## Which pressure brings K2ZrWO6 (P4/mmm) to the target change in volume per atom?

At which pressure does the change in volume per atom of K2ZrWO6 (P4/mmm) come to -5.4 %, within 0.2 %? We answer this with PET-OMat-S calculations in UPET 0.3.1. Calculations are only available at the following settings: 3, 6, 9 and 12 GPa.

To begin with, we calculate at 6 GPa and get -3.8 %. The value is too high. With a single run we cannot yet tell the direction, so the next run is at 12 GPa, which gives -6.8 %. Drawing a straight line through the last two results puts the target at about 9.2 GPa. We run at 9 GPa, the closest setting available, and get -5.3 %. That is within the tolerance, so the search stops here.